Calculations with PBE in the unnamed code are used to find the pressure that brings the volume per atom of W2MoN3 (I4/mmm) to 10.344 Å³, within 0.009 Å³. Calculations are available only at the following settings: 0, 2, 4 and 6 GPa.

The run at 0 GPa comes first and gives 10.411 Å³.

The result is too high, and because pressure lowers the volume per atom, the next setting is 2 GPa. It yields 10.350 Å³. With this value inside the tolerance, the search is complete after two runs.